Using PBEsol+D3(BJ) in SIESTA, we compute the surface energy of 9 films with (100) faces one by one until a candidate reaches 0.78 J/m² within 0.05 J/m². We list the mean nearest-neighbour distance of all candidates, taken from earlier calculations, in the table below.

```
candidate      crystal structure    film  mean nearest-neighbour distance (Å)
ZnO(100)                P4_2/mnm  11.0 Å                                1.903
Cd2TeSe(100)              Pmn2_1   6.7 Å                                2.656
Zn3SeS2(100)                Imm2   9.6 Å                                2.314
SbO2(100)                   C2/c   8.7 Å                                2.033
ZnHgF4(100)                 Cmmm   3.5 Å                                2.108
In2PBr(100)               Pmn2_1   8.3 Å                                2.613
Si3GeO8(100)                Cmmm   9.1 Å                                1.753
ZnCdO2(100)               Pmn2_1   8.5 Å                                1.994
AlIn2Sb3(100)              I-4m2   4.6 Å                                2.725
```

The choice of candidates follows a trend seen in earlier results for films with (100) faces. In these, a larger mean nearest-neighbour distance usually comes with a lower surface energy. In2PBr(100) comes first, with a calculated surface energy of 0.39 J/m². The result lies below the target, which points to Zn3SeS2(100) with its smaller mean nearest-neighbour distance of 2.314 Å. It yields 0.82 J/m². With this result inside the tolerance, the search identifies this crystal and concludes after two runs.